The aim here is to find the pressure at which the minimum optical phonon frequency of YNiSb (half-Heusler) reaches 178.17 cm⁻¹, within 0.70 cm⁻¹. Calculations with PBEsol in VASP provide the answer. Because runs can only be performed at 0, 1.5, 3 and 4.5 GPa, the question comes down to choosing among these settings.

To begin with, a run at 0 GPa gives 173.01 cm⁻¹. Since the opening run was already at an extreme setting and fell short, the search could only move in one direction from there. It turned next to 1.5 GPa, which yields 178.09 cm⁻¹. This result is close enough to the target of 178.17 cm⁻¹, and the search stops.